# Finding a crystal with a chosen maximum zone-centre phonon frequency without LO shift among crystals that contain sodium

The question is which of 10 crystals that contain sodium has a maximum zone-centre phonon frequency without LO shift of 265.33 cm⁻¹, within 8.00 cm⁻¹. The maximum zone-centre phonon frequency without LO shift is calculated with LDA in SIESTA, one candidate at a time. From earlier calculations we already know the mean nearest-neighbour distance of each candidate:

| candidate | structure | mean nearest-neighbour distance (Å) |
|---|---|---|
| CsNa2P | Heusler | 3.205 |
| NaCaP | P-62m | 2.848 |
| NaLiTe2 | P6_3/mmc | 2.986 |
| NaCl | rock salt | 2.743 |
| NaZnCO3F | P-6m2 | 1.618 |
| NaBrF | I4/mmm | 2.264 |
| NaLiS2 | P6_3/mmc | 2.458 |
| NaLiSe2 | P6_3/mmc | 2.683 |
| NaBiPI | R3m | 2.894 |
| Na2Li2TeSe | R3m | 2.781 |

A rule of thumb from earlier work on crystals that contain sodium: where the mean nearest-neighbour distance is larger, the maximum zone-centre phonon frequency without LO shift is mostly lower. This guides the choice here.

Starting with NaLiS2, the result is 398.88 cm⁻¹. That is too high, so the next candidate should have a larger mean nearest-neighbour distance: NaLiSe2, with 2.683 Å. It gives 259.88 cm⁻¹. So this crystal is the one, found after two runs.